Which of 10 crystals of space group Cm has a maximum zone-centre phonon frequency without LO shift of 149.08 cm⁻¹ (tolerance 20.00 cm⁻¹)? Candidates are evaluated sequentially with PET-OMat-S+D3(BJ) in UPET 0.3.1. Earlier calculations give the mean nearest-neighbour distance of each candidate:

| candidate | mean nearest-neighbour distance (Å) |
|---|---|
| YSc2Al3N6 | 2.082 |
| ZnCd6Te6S | 2.691 |
| In3Se2S | 2.600 |
| In4B3P7 | 2.156 |
| Zn2Hg3Te4Se | 2.645 |
| AlGaIn4Sb6 | 2.732 |
| Sb6Te8Se | 2.990 |
| Bi3SbTe5Se | 3.002 |
| AlGaIn3Sb5 | 2.711 |
| In4Te3S3 | 2.616 |

Previous results for crystals of space group Cm establish a tendency for the maximum zone-centre phonon frequency without LO shift to be lower where the mean nearest-neighbour distance is larger. The search makes use of this.

1. The first candidate, Zn2Hg3Te4Se, gives a maximum zone-centre phonon frequency without LO shift of 185.71 cm⁻¹.
2. This is above the target, so the next candidate has a larger mean nearest-neighbour distance: ZnCd6Te6S, with a mean nearest-neighbour distance of 2.691 Å. It gives 261.37 cm⁻¹.
3. ZnCd6Te6S departs from the assumed trend, so factors other than mean nearest-neighbour distance also contribute. The search continues. The next candidate, AlGaIn4Sb6, has a larger mean nearest-neighbour distance of 2.732 Å, chosen because the last result was too high. Its result is 301.17 cm⁻¹.
4. The value for AlGaIn4Sb6 does not follow the expected dependence on mean nearest-neighbour distance. The search proceeds with the remaining candidates. Since the result is too high, the next candidate has a larger mean nearest-neighbour distance. Sb6Te8Se, with 2.990 Å, gives 162.51 cm⁻¹.

As this result lies within tolerance of the target value, this crystal is the one sought.